Among 15 crystals of space group P3m1, one with a minimum direct gap of 1.29 eV (within 0.10 eV) is sought. Candidates are calculated one after the other with PBE in GPAW. The crystal structures had been relaxed beforehand with PBEsol, a different method from the one used here. Values of mean atomic mass are known in advance for all candidates and are shown below.

| candidate | mean atomic mass (u) |
|---|---|
| YAlGa2N4 | 38.9 |
| Ge2SnTe2Se | 99.7 |
| Zn5Cd3S8 | 57.5 |
| Cd3Te2Se | 111.9 |
| LaYS3 | 64.8 |
| MgZn3S4 | 43.6 |
| BeCd3Se2S2 | 71.0 |
| Si5GeC6 | 23.8 |
| Al2Ga4As5P | 61.5 |
| Ga2BAs3 | 62.5 |
| Zn3HgS4 | 65.6 |
| Be3HgTe2S2 | 68.4 |
| Sc3Al2InN6 | 32.3 |
| Li2BrCl | 32.3 |
| GeSn2Te2S | 99.6 |

Earlier results for crystals of space group P3m1 indicate that those with a higher mean atomic mass mostly have a smaller minimum direct gap, and the choice was guided by this.

For Sc3Al2InN6, taken as the first candidate, 1.40 eV is obtained.

To bring the result down, YAlGa2N4 was tried, having a higher mean atomic mass of 38.9 u. It gives 2.17 eV.

Against expectation from mean atomic mass, the result for YAlGa2N4 is further off. Thus mean atomic mass is not all that counts, and the search proceeds. As the result is above the target, Zn5Cd3S8 was chosen next for its higher mean atomic mass (57.5 u). This gives 1.34 eV.

With the target of 1.29 eV matched within tolerance, the search ends at this crystal after three runs.